Calculations with HSE06@PBE in GPAW 26.7.0 are used to find the strain along [001] under uniaxial stress at which the minimum direct gap of Al2InAs3 (Imm2) equals 1.710 eV to within 0.007 eV. Prior to these calculations, all structures had been relaxed with PBEsol. Calculations are restricted to the settings -1, 0, +1 and +2 %.

Starting at 0 %, the result is 1.813 eV. This is too high, and the direction is not yet known. A second run at -1 % gives 1.859 eV.

Fitting a straight line to the last two results puts the target near +2.2 %. A run at +2 %, the nearest available setting, yields 1.710 eV. The search ends here, since the result is close enough to the target. Total: three runs.